Calculations with MACE-MPA-0+D3(BJ) in MACE serve to find the strain along [100] under uniaxial stress that brings the maximum zone-centre phonon frequency without LO shift of RuP2 (Pnnm) to 430.3 cm⁻¹, to within 0.7 cm⁻¹. Calculations are available only at 0, +1, +2 and +3 %, so the answer must be chosen from these settings.

The search begins at 0 % with a value of 444.1 cm⁻¹. A value above the target at the extreme first setting leaves only the settings on one side. Of these, +2 % comes next and yields 434.8 cm⁻¹. A linear estimate places the target at about +3.0 %. At +3 %, the nearest available setting, the result is 430.1 cm⁻¹. This agrees with the target of 430.3 cm⁻¹ within the tolerance, so the search ends after three runs.